The aim is to find the biaxial strain in the (001) plane that gives In2AsP (F-43m) a mean nearest-neighbour distance of 2.5635 Å, to within 0.0009 Å. Runs with PBEsol in GPAW 26.7.0 settle the question. Runs are available only at the following settings: -2.4, -1.6, -0.8 and 0 %.

The first run, at 0 %, gives 2.5696 Å. Going to -1.6 % is the natural next step, because the value is too high and stretching a crystal usually moves its atoms apart. The run at -1.6 % gives 2.5576 Å.

The last two runs, joined by a straight line, give an estimate of about -0.81 %. The next run therefore goes to -0.8 %, the nearest available setting, giving 2.5636 Å. That is within the tolerance, so the search ends here.